# Finding the strain along [110] under uniaxial stress at which AuRhPb4 (I422) reaches a given uniaxial stress

At what strain along [110] under uniaxial stress does the uniaxial stress of AuRhPb4 (I422) reach -0.543 GPa, to within 0.100 GPa? We answer this with calculations using PET-OMAD-S in UPET 0.3.1. In this exercise the calculations can be carried out only at the settings -1.6, -0.8, +0.8 and +1.6 %, so the answer must be chosen from among these values.

A first calculation at -1.6 % yields -1.085 GPa. At this stage the value is too low. It is known that more stretching needs more tensile stress, and so the setting +0.8 % should bring the value closer to the target. The run gives 0.504 GPa. Drawing a straight line through the last two results, we expect the target near -0.78 %. We therefore run at -0.8 %, the closest setting available, and obtain -0.536 GPa. So -0.8 % is the answer, with a value of -0.536 GPa, reached after three runs.